## Strain along [1-100] under uniaxial stress required for a given uniaxial stress of AlGa6As7 (R3m)

The aim is to find the strain along [1-100] under uniaxial stress at which the uniaxial stress of AlGa6As7 (R3m) reaches 3.072 GPa, within 0.300 GPa. This is determined with PBEsol calculations in VASP. Runs are available at -3, -1.5, +1.5 and +3 % and at no intermediate or further settings.

Starting at -3 %, the calculated value is -3.371 GPa. It is known that more stretching needs more tensile stress. With the current value too low, this points to -1.5 % as the next setting. The run gave -1.685 GPa. A linear estimate based on the last two runs gives +2.7 %. This is rounded to the nearest available setting, +3 %, which gives 3.254 GPa. This meets the target: at +3 %, the value is 3.254 GPa.